# Which of the crystals of three elements has the wanted effective hole mass

There are 11 crystals of three elements to choose from. The target is an effective hole mass of 1.086 mₑ, with a tolerance of 0.080 mₑ. The candidates are calculated one after another with LDA in GPAW. The atomic positions and cells were relaxed with r2SCAN beforehand. The table below lists the minimum direct gap of each candidate. These values come from earlier calculations.

```
candidate  structure  minimum direct gap (eV)
NbBiO4        Cmc2_1                    2.584
CaCO3           R-3c                    5.067
BaLi2O2     I4_1/amd                    2.733
GeSnN2          Ima2                    1.574
TiSiC2        Pmc2_1                    0.524
YTaO4           Cmmm                    2.631
BaAu2O2     I4_1/amd                    1.507
GeSnO4          Cmmm                    0.957
Zn3Te2Se        Imm2                    0.831
Li3SbS3          R-3                    2.205
AlGa2P3           Cm                    1.689
```

Earlier results for crystals of three elements show a trend. Those with a larger minimum direct gap mostly have a larger effective hole mass. We use this to guide the choice. The first candidate is AlGa2P3. Its effective hole mass comes out as 0.237 mₑ. This result is too low. So the next candidate should have a larger minimum direct gap. I chose BaLi2O2, with a minimum direct gap of 2.733 eV. It gives 1.090 mₑ. The target of 1.086 mₑ is met within the tolerance. The search over crystals took two runs.